We search for the strain along [111] under uniaxial stress at which the mean nearest-neighbour distance of BaTiO3 (cubic perovskite) reaches 2.1333 Å within 0.0010 Å, computing each run with PET-OMAD-S in UPET 0.3.1. Runs are possible only at -3, -1.5, 0, +1.5 and +3 %, and the search therefore stays within this set.

We begin with a run at 0 %. It gives 2.1518 Å. So far the value is too high. We know that stretching a crystal usually moves its atoms apart. The next run therefore uses −3 % and returns 2.1333 Å. That meets the tolerance, so no further run is needed.